# Searching crystals that contain germanium for a target net spin moment per atom

The target is a net spin moment per atom of 2.59 μB, within 0.06 μB. The candidates are 11 crystals that contain germanium. Each is calculated in turn with r2SCAN in GPAW.

From earlier calculations we have the following densities of states near the Fermi level.

| candidate | structure | DOS within 0.2 eV of the Fermi level (states/eV per atom) |
|---|---|---|
| FeCo3Ge | Cmcm | 0.49 |
| Mn2AlCo4Ge | P4/mmm | 0.42 |
| CrCo2Ge | Heusler | 0.46 |
| In2CuGeO6 | P-6m2 | 0.08 |
| CoCu2GeTe4 | I-42m | 0.19 |
| Mn3Ge | P6_3/mmc | 0.69 |
| CdCuSiGeO6 | R3 | 0.32 |
| CoGe | CsCl type | 0.25 |
| CdCo2Ge | Heusler | 0.68 |
| Sr2CrGeO6 | Fm-3m | 0.37 |
| ZnCo2Ge | Heusler | 0.50 |

For crystals that contain germanium, densities of states near the Fermi level and net spin moments per atom mostly rise together in earlier results. So a higher density of states near the Fermi level points to a larger net spin moment per atom. The choice follows this rule. The first calculation is for Mn2AlCo4Ge. It yields 1.15 μB. The value is too low. We choose Mn3Ge, whose density of states near the Fermi level is higher, at 0.69 states/eV per atom. It returns 2.55 μB. That is the crystal we wanted. The search took two runs.